At which share of As replaced by P does the refractive index of AlAs (zinc blende) come to 2.911, within 0.010? Calculations with PBE in VASP answer this. No values are stored for settings other than 0, 25, 75 and 100 %.

At 100 %, the starting run gives 2.854.

Starting from an end of the range produced a value that was too low, so all remaining candidates lie on one side. Next in line is 75 %, with a result of 2.909.

Since this lies within the tolerance of the target, no further runs are needed.